We have 13 crystals that contain aluminium and want one with a formation energy of -2.320 eV/atom, give or take 0.100 eV/atom. Each candidate gets its own PBEsol calculation in SIESTA.

Each candidate's volume per atom comes from earlier calculations and appears in the table below.

| candidate | structure | volume per atom (Å³) |
|---|---|---|
| ScAl2GaO6 | Imm2 | 9.381 |
| Sc6AlInN8 | Pmm2 | 11.076 |
| TiAlCoCu | P4mm | 12.651 |
| TiVAl2 | P4/mmm | 14.894 |
| SrLaAlO4 | I4mm | 12.590 |
| Al3Ga4As7 | R3m | 23.135 |
| AlIn6As2P5 | R3m | 25.854 |
| Al4SbAs3 | Amm2 | 24.847 |
| YAl3B2N6 | Cm | 10.620 |
| AlIn2Sb3 | I-4m2 | 32.992 |
| TiNbAl4CuRu | P-4m2 | 14.846 |
| TaNb2Al7Co2 | Cm | 14.774 |
| Ba2TaAlO6 | P4/mmm | 12.799 |

For crystals that contain aluminium, earlier results link the two properties: where the volume per atom is larger, the formation energy is mostly higher too. That pattern steers the search. First up is TiNbAl4CuRu, yielding -0.299 eV/atom. That is too high, so we pick a crystal with a smaller volume per atom: ScAl2GaO6, with 9.381 Å³. It gives -2.905 eV/atom. A straight line through the last two results puts the target at a volume per atom of about 10.608 Å³. Of the remaining candidates, YAl3B2N6 comes nearest with 10.620 Å³, and it gives -1.150 eV/atom. After three runs, the search ends without a match. The results so far and the rule that guides the search put the volume per atom of the wanted crystal between 9.381 Å³ and 10.620 Å³, yet none of the untried candidates falls in that range. The closest result belongs to ScAl2GaO6, at -2.905 eV/atom.